We seek, among 12 crystals that contain aluminium, a crystal whose mean nearest-neighbour distance equals 1.932 Å to within 0.030 Å, calculating the mean nearest-neighbour distance of each candidate in turn with the unnamed code using r2SCAN.

The mean atomic mass of every candidate is already known and is listed in the following table.

| candidate | mean atomic mass (u) |
|---|---|
| Al2Ga3Sb5 (Imm2) | 87.19 |
| Al3InSb2P2 (R3m) | 62.65 |
| AlGa2Ag3Se6 (C2) | 80.32 |
| TiAlAg (P3m1) | 60.91 |
| Al8Cu2AgAu (C222) | 53.98 |
| Al6As5P (Cm) | 47.29 |
| AlGa3B2P6 (Cm) | 36.97 |
| InAlN2 (P3m1) | 42.45 |
| Al3Ga3AsN5 (P3m1) | 36.26 |
| Al2CuB6 (R-3m) | 20.26 |
| Nb4AlSiN2 (P-6m2) | 56.84 |
| LiAl3Ag2Te6 (P31m) | 89.10 |

The choice of candidates was guided by earlier results for crystals that contain aluminium, in which a higher mean atomic mass is mostly accompanied by a larger mean nearest-neighbour distance.

The search starts with AlGa2Ag3Se6, for which the calculation gives 2.479 Å. As the result exceeds the target, the search turns to a crystal with a lower mean atomic mass, namely InAlN2 (42.45 u), and obtains 1.970 Å. Joining the last two results by a straight line suggests a mean atomic mass near 39.62 u. The nearest remaining candidate is AlGa3B2P6, with 36.97 u, for which the result is 2.134 Å. Against expectation, AlGa3B2P6 takes the search further from the target, showing that the mean atomic mass does not account for everything. Because the last value is too high, Al2CuB6 is chosen next for its lower mean atomic mass of 20.26 u, yielding 1.943 Å. This value matches the target of 1.932 Å within the tolerance, so this crystal is the one sought.